This search looked for a crystal among 10 crystals of four elements whose maximum zone-centre phonon frequency without LO shift was 2227 cm⁻¹ to within 80 cm⁻¹. Each candidate was calculated separately with r2SCAN+D3(BJ) in VASP 6.6.1.

Values of mean nearest-neighbour distance for each candidate, taken from earlier calculations, were as follows.

```json
[
  {"candidate": "ZrTiSe2S2", "structure": "P3m1", "mean nearest-neighbour distance (Å)": 2.5352},
  {"candidate": "Al4TeSeS2", "structure": "P3m1", "mean nearest-neighbour distance (Å)": 2.4330},
  {"candidate": "La2SeCl2F2", "structure": "R-3m", "mean nearest-neighbour distance (Å)": 2.6839},
  {"candidate": "AgCNO", "structure": "Cmcm", "mean nearest-neighbour distance (Å)": 1.4370},
  {"candidate": "HfPtSe2S2", "structure": "P3m1", "mean nearest-neighbour distance (Å)": 2.5069},
  {"candidate": "Al4TeSe2S", "structure": "P3m1", "mean nearest-neighbour distance (Å)": 2.4650},
  {"candidate": "SbAsTeSe2", "structure": "P2/m", "mean nearest-neighbour distance (Å)": 2.7446},
  {"candidate": "SnH9C3I", "structure": "P2_1/m", "mean nearest-neighbour distance (Å)": 1.2862},
  {"candidate": "AlGaInAs3", "structure": "P3m1", "mean nearest-neighbour distance (Å)": 2.4696},
  {"candidate": "Mg2Al2Te2S3", "structure": "P-3m1", "mean nearest-neighbour distance (Å)": 2.4191}
]
```

The choice was guided by earlier results for crystals of four elements: in most of them, a larger mean nearest-neighbour distance came with a lower maximum zone-centre phonon frequency without LO shift.

1. The search began with Al4TeSeS2, whose maximum zone-centre phonon frequency without LO shift came out as 473 cm⁻¹.
2. Being too low, the value called for a crystal with a smaller mean nearest-neighbour distance. AgCNO, at 1.4370 Å, was chosen and gave 2219 cm⁻¹.

Its result lay close enough to the target of 2227 cm⁻¹, so this was the crystal that was looked for.